Among 8 crystals that contain gadolinium, the one with a Fermi velocity of 6.59 ×10⁵ m/s, within 0.10 ×10⁵ m/s, was sought. The Fermi velocity was calculated for one candidate at a time at the PBE level with the unnamed plane-wave code.

Values of the mean atomic mass, available for all candidates beforehand, are collected below.

```
candidate	structure	mean atomic mass (u)
GdCdHgPt	F-43m	166
GdLuIn2	Heusler	140
GdYSb2	R-3m	122
EuGdO2	R3m	85
GdAgHgPt	F-43m	165
GdZnHgPt	F-43m	155
GdMgHgPt	F-43m	144
GdScSi2	Amm2	65
```

Among crystals that contain gadolinium, a higher mean atomic mass has been found in earlier results to go mostly with a higher Fermi velocity, and the selection was guided accordingly. A value of 6.10 ×10⁵ m/s was obtained for the first candidate, GdAgHgPt. The result lay below the target. Accordingly, a candidate with a higher mean atomic mass was selected, namely GdCdHgPt (166 u), which gave 6.55 ×10⁵ m/s. Agreement within the tolerance was thereby obtained, and the search among the crystals was ended after two runs.